Which of 10 crystals that contain scandium has a band gap of 1.260 eV, within 0.100 eV? Candidates are calculated one by one with PBE+D3(BJ) in VASP. For each candidate, earlier calculations have already given the formation energy:

```
candidate     structure  formation energy (eV/atom)
YScCl6               R3                      -2.327
ScIn2SbP2         P-6m2                       0.035
Sc2TeSe2            R3m                      -1.503
ScSb3Te2Se          R3m                      -0.248
ScGaS3             P3m1                      -1.392
Sc2Bi2As3Br3       C2/m                      -0.897
Sc2Br3F3             R3                      -2.861
ScBP2             P-3m1                      -0.555
ScSb3Te5Se           Pm                      -0.432
Sc2AlB3N6           P-6                      -0.897
```

The choice rests on earlier results for crystals that contain scandium. There, the band gap is mostly smaller where the formation energy is higher.

The first candidate is ScIn2SbP2. Its band gap comes out as 0.000 eV. The last result is below the target, so the search moves to a lower formation energy. Sc2Bi2As3Br3, with -0.897 eV/atom, gives 0.000 eV. Too low. A crystal with a lower formation energy comes next: ScGaS3, at -1.392 eV/atom. It gives 1.300 eV. This is the crystal that was looked for.